The objective was a density of 5.478 g/cm³ (tolerance 0.020 g/cm³) for AlGa3O6 (Cm), adjusted through the pressure. Runs were done in SIESTA with PBE. Runs were possible only at 0, 2.5, 5, 7.5 and 10 GPa.

A first calculation at 0 GPa returned 5.170 g/cm³.

Because pressure raises the density, and because the value so far was too low, the search continued with 2.5 GPa. This run gave 5.254 g/cm³.

By linear estimate from the two latest runs, the target lay near 9.2 GPa. The next run used 10 GPa and gave 5.481 g/cm³.

The tolerance was met, and the search ended here.